We search for the strain along a shortest lattice vector under uniaxial stress that brings the band gap of Sb2S3 (single layer) to 1.51 eV within 0.01 eV, using TPSS in VASP 6.6.1. Before these calculations, we relax the crystal structures with r2SCAN. Runs are available at -1.6, -0.8, 0, +0.8 and +1.6 % and at no other setting.

Our first run uses 0 % and returns 1.47 eV. The result is too low. One point does not fix the direction, so we test +0.8 %, which yields 1.42 eV. The last two runs define a straight line that hits the target at about −0.64 %. We calculate at the nearest available setting, −0.8 %, which gives 1.53 eV. Between −0.8 % and 0 %, two adjacent settings, the result passes through 1.51 eV. Neither setting comes within the tolerance, and the search ends here. −0.8 % lies closest with 1.53 eV. A straight line through both results meets the target at about −0.53 %.